Screening crystals of space group Cm for a target minimum direct gap

Among 10 crystals of space group Cm, which one has a minimum direct gap of 0.6 eV? The tolerance is 0.1 eV. Candidates are calculated one after another with WC in GPAW. Before these calculations, all structures had been relaxed with PBEsol.

Each candidate's mean atomic mass is already known. The table below shows these values.

```
candidate   mean atomic mass (u)
AlGaO3                      28.9
Y2HfTiO7                    46.9
AlGaS3                      38.6
Ta2NbSbO10                  52.6
Si5SnC6                     27.6
Al3In5AsP7                  59.2
Zn4Te3O                     82.5
Ga3SbAsP                    72.8
Si5GeC6                     23.8
Rb3TaNb2O9                  51.1
```

Earlier results indicate a rule for crystals of space group Cm. Those with a higher mean atomic mass mostly show a smaller minimum direct gap. The search relies on this rule.

First, Ta2NbSbO10 is calculated. The result is 2.2 eV. This is too high. A crystal with a higher mean atomic mass is next: Ga3SbAsP, with 72.8 u. It gives 0.4 eV. This is too low. A crystal with a lower mean atomic mass is next: Al3In5AsP7, with 59.2 u. It gives 1.2 eV. The search ends here without a match. The results so far and the search rule place the wanted crystal at a mean atomic mass between 59.2 u and 72.8 u. None of the untried candidates has a mean atomic mass in that range. The closest result was that of Ga3SbAsP, at 0.4 eV.